Finding the strain along [111] under uniaxial stress that gives LiAl (Fd-3m) a target density

Find the strain along [111] under uniaxial stress for which the density of LiAl (Fd-3m) is 1.86 g/cm³, to within 0.01 g/cm³. The density comes from PBE+D4 calculations in CP2K. The available settings are -3, -1.5, 0, +1.5 and +3 %. There are no runs at any other setting.

We start at 0 %. That gives 1.81 g/cm³. The value so far is too low. Since stretching a crystal usually lowers its density, the next setting to try is -3 %, on the side that this points to. It gives 1.86 g/cm³. That is close enough to 1.86 g/cm³, within the tolerance, so the search ends after two runs.